Which of 12 crystals of space group C2/c has a mean nearest-neighbour distance of 2.5861 Å, within 0.0300 Å? To find out, I calculated the mean nearest-neighbour distance for one candidate at a time. I used HSE06 in the unnamed plane-wave code.

For all candidates, the mean atomic mass is already available. The following table lists it.

```
candidate  mean atomic mass (u)
Sc2GaN3                    33.6
YTaO4                      55.6
V2O5                       26.0
Sc2InN3                    41.1
AuSbTe                    148.8
BaTiS4                     52.2
LaBiO4                     68.6
ScSbS2                     57.7
CaO2                       24.0
Sc2AlN3                    26.5
Ta2O5                      63.1
ScBiS2                     79.5
```

Earlier results for crystals of space group C2/c show a trend. Those with a higher mean atomic mass mostly have a larger mean nearest-neighbour distance. We use this to guide the choice. The first candidate is BaTiS4. Its mean nearest-neighbour distance comes out as 2.3194 Å. The last result is below the target. So I looked for a higher mean atomic mass. ScBiS2 has a mean atomic mass of 79.5 u and gives 2.6064 Å. The target of 2.5861 Å is met within the tolerance. The search over crystals took two runs.